### TaNb3AsP3 (Cm): reaching a target lattice parameter a by varying the pressure

The question here is at which pressure the lattice parameter a of TaNb3AsP3 (Cm) reaches 11.772 Å, within 0.020 Å. Calculations with PET-OMat-S in UPET answer it. Since the calculations can only be done at 0, 5, 10, 15 and 20 GPa, the question really comes down to which of these settings gets closest.

The first run, at 15 GPa, gives 11.665 Å. The current result is too low, and pressure usually shortens the lattice parameters. Putting those two together, the next setting to try was 10 GPa. It gave 11.783 Å. That is within the tolerance, so the search stops here. Exactly 11.772 Å would lie at about 10.47 GPa, judging by interpolation between the runs.